We want to know the biaxial strain in the (0001) plane at which WSe2 (P6_3/mmc) has a strain normal to the plane of -0.322 %, to within 0.060 %. The runs below were done with GFN1-xTB in tblite 0.8.0. Results can be looked up for the settings -2, -1, +1 and +2 %, but not for any intermediate setting.

The first run, at +2 %, gives -0.591 %. We know that a crystal that is stretched in a plane usually gets thinner across it. With the value too low, the next run uses -1 % and gives 0.232 %. A straight line through the last two runs reaches the target at about +1.0 %. The nearest setting available is +1 %, which gives -0.313 %. Since this is within the tolerance, the search is complete.